One candidate at a time, PBE+D3 calculations in CP2K 2026.2 give the minimum direct gap of 10 crystals of space group P4/mmm, until one reaches 2.96 eV within 0.10 eV. All structures had been relaxed with PBEsol before these calculations.

The candidates, with their known mean atomic mass:

| candidate | mean atomic mass (u) |
|---|---|
| Na2BrCl | 40.3 |
| CsAgPb2Br6 | 113.5 |
| BaSrLi2F6 | 35.3 |
| MgZnO2 | 30.4 |
| CsNaPb2Br6 | 105.0 |
| CsLiPb2Br6 | 103.4 |
| Mg2Cd2SO3 | 44.2 |
| BaSrLi2H6 | 24.5 |
| CsKPb2Br6 | 106.6 |
| Al2GaInN4 | 36.8 |

Earlier results for crystals of space group P4/mmm show that those with a higher mean atomic mass mostly have a smaller minimum direct gap, which guides the choice.

The minimum direct gap of CsNaPb2Br6, the first candidate, comes out as 1.41 eV. The value is below the target. A candidate with a lower mean atomic mass, CsLiPb2Br6 at 103.4 u, gives 1.44 eV. Too low, so we move to a lower mean atomic mass: Mg2Cd2SO3, with 44.2 u, gives 1.61 eV. This is too low, so a crystal with a lower mean atomic mass is next: MgZnO2, at 30.4 u. It gives 2.92 eV. This crystal satisfies the target within tolerance and is the one sought.